Which of 12 crystals that contain aluminium has a band gap of 5.7 eV, within 0.2 eV? The candidates were calculated one at a time with optB88-vdW in VASP 6.6.1 to answer this. Each structure entered these calculations after a prior relaxation with r2SCAN. The mean atomic mass, already known for each candidate, is listed in the following table.

```
candidate	structure	mean atomic mass (u)
Li2Al2SeS3	C2	30
Al2SiGeO7	Cm	24
InAlN2	Cm	42
AlIn2AsP2	Cm	66
AlPO4	I-4	20
Al7GaP8	Pm	32
Al3Sb2As	I-4m2	67
TiCrAlC	P-3m1	35
AlIn2N3	Immm	50
Al4Co2RhRu	I4/mmm	54
AlAg2	Cmcm	81
TiNbAlC	P-3m1	45
```

Earlier results for crystals that contain aluminium show that those with a higher mean atomic mass mostly have a smaller band gap, and this guided the choice of candidates.

1. For Al7GaP8, the first candidate, the calculated band gap is 1.8 eV.
2. Since the result lies below the target, the next candidate has a lower mean atomic mass. It is AlPO4, at 20 u, and it gives 5.7 eV.

This is the crystal the search was looking for, so no further candidates were examined.